At which biaxial strain in the (001) plane does the mean nearest-neighbour distance of GeSnO4 (Cmmm) come to 1.959 Å? The tolerance is 0.001 Å. Runs are done with PBEsol in GPAW. The choice is limited to 0, +1, +2 and +3 %. Runs at other settings are not possible.

At 0 %, the first calculation gives 1.932 Å. Current value: too low. Since stretching a crystal usually moves its atoms apart, the search moves toward +1 %. The run at +1 % gives 1.941 Å. The last two points on a straight line give about +3.0 % for the target. The run goes to +3 %, the nearest option, and gives 1.959 Å. This is close enough. The search is complete after three runs.